### A survey of crystals that contain magnesium in pursuit of a target minimum direct gap

Which of 12 crystals that contain magnesium has a minimum direct gap of 6.53 eV, within 0.20 eV? The minimum direct gap is calculated with B3LYP in VASP, one candidate at a time. The crystal structures used here had previously been relaxed with PBEsol. The mean atomic mass is already known for each candidate and is listed in the following table.

| candidate | structure | mean atomic mass (u) |
|---|---|---|
| MgRh2O4 | spinel | 42.02 |
| MgH2 | rutile | 8.77 |
| MgZnTe2 | P-4m2 | 86.22 |
| Mg2CdN2 | P-3m1 | 37.81 |
| MgSiN2 | P3m1 | 20.10 |
| CaMg2N2 | P-3m1 | 23.34 |
| MgAlSe2I | P2/m | 67.23 |
| Mg2ZrSnO6 | Fm-3m | 35.45 |
| MgTiO3 | R3m | 24.03 |
| Mg2TiO4 | I-42d | 22.92 |
| SrMg2As2 | P-3m1 | 57.21 |
| MgF2 | rutile | 20.77 |

The choice of candidates is guided by a trend seen in earlier results for crystals that contain magnesium, in which a higher mean atomic mass is mostly accompanied by a smaller minimum direct gap.

Calculated first, MgZnTe2 has a minimum direct gap of 2.86 eV.

The result falls short of the target, and the search turns to a lower mean atomic mass. The choice is MgRh2O4, at 42.02 u, which yields 3.44 eV.

Too low, then. Moving to a lower mean atomic mass leads to MgH2 (8.77 u), for which the calculation returns 6.48 eV.

With this value close to 6.53 eV, the search has found its crystal after three runs.